Task: find the biaxial strain in the (001) plane that gave Sr2ZrTiO6 (P4/mcc) a minimum direct gap of 2.48 eV, to within 0.01 eV. The calculations were done with PBEsol in Quantum ESPRESSO 7.5. The available settings were 0, +1, +2 and +3 %, and no calculations were made between or beyond them.

Starting at 0 %, we found 2.68 eV.

With the first run at the end of the available range and its result too high, every remaining candidate lay on one side. We took +2 % next and obtained 2.54 eV.

According to a straight line through the two latest points, the target lay near +2.9 %. A run at +3 %, as close to this as possible, gave 2.48 eV.

With the result inside the tolerance around the target of 2.48 eV, the search finished after three runs.